## Finding the biaxial strain in the (001) plane that gives TiMo (Cmmm) a chosen in-plane stress

For TiMo (Cmmm), the biaxial strain in the (001) plane is sought at which the in-plane stress comes to 1.1 GPa (within 0.2 GPa). The runs use AM05 in SIESTA. Runs are possible only at the following settings: -1, -0.5, +0.5 and +1 %.

The first run, at −0.5 %, gives −1.2 GPa. +1 % is chosen next, because the value is too low and more stretching needs more tensile stress. It gives 2.5 GPa. By a straight line through the last two points, the target lies at about +0.43 %. +0.5 % is nearest and gives 1.2 GPa. That is within the tolerance. The search stops here, after three runs.